### Which value of the strain along [111] under uniaxial stress gives Cs2AgBiBr6 (Fm-3m) the wanted mean nearest-neighbour distance

At which strain along [111] under uniaxial stress does the mean nearest-neighbour distance of Cs2AgBiBr6 (Fm-3m) come to 2.997 Å, within 0.001 Å? We answered this with PBEsol calculations in VASP. Only -2.25, -1.5, -0.75 and 0 % are available as settings for the runs.

We started at -2.25 %. This gives 2.987 Å. The current result is too low. Because stretching a crystal usually moves its atoms apart, the search moved to -1.5 %, which gave 2.992 Å. A straight line through the last two runs reaches the target at about -0.75 %. The nearest available setting is -0.75 %, which gives 2.997 Å. The search stops here, since the result matches 2.997 Å within the tolerance.